## Choosing biaxial strain in the (001) plane to set the density of Cd4SeS3 (C2/m)

The aim is to find the biaxial strain in the (001) plane at which Cd4SeS3 (C2/m) has a density of 6.442 g/cm³, to within 0.006 g/cm³. I use PET-OMAD-S in UPET 0.3.1. I can run calculations only at the following settings: -1.5, -1, -0.5 and 0 %.

At 0 %, the result is 6.365 g/cm³.

So far the result is too low. Because stretching a crystal usually lowers its density, the next run used −1 %. It gives 6.440 g/cm³. This result lies within the tolerance of the target, and I stop after two runs.